To find a crystal with a band gap of 2.72 eV (within 0.20 eV) among 11 crystals of space group Imm2, I ran PBE0@PBE calculations in GPAW 26.7.0, one candidate after another. The crystal structures themselves come from an earlier relaxation with PBEsol.

For guidance, the table below gives the known mean atomic mass of each candidate.

```
candidate	mean atomic mass (u)
Al2GaP3	36
ZnAl2Ga2CdO8	36
Mg2GeH2O5	20
Mg2SiH2O5	16
Al2GaP2N	33
Si2Ge3Sn	65
Al2GaAs3	58
Si3Ge	39
In2BAsP2	63
MgZnHgTe3	112
Mg2SnH2O5	25
```

I chose candidates with one trend in mind: in earlier results for crystals of space group Imm2, those with a higher mean atomic mass tend to have a smaller band gap. Mg2GeH2O5 was calculated first and gave a band gap of 6.33 eV. With the result too high, I turned to Si2Ge3Sn, which has a higher mean atomic mass (65 u), and obtained 1.47 eV. A straight line through the last two results puts the target at a mean atomic mass of about 53 u. Of those left, Al2GaAs3 comes nearest with 58 u, and it gave 2.68 eV. This crystal fits the target, so no further candidates needed checking.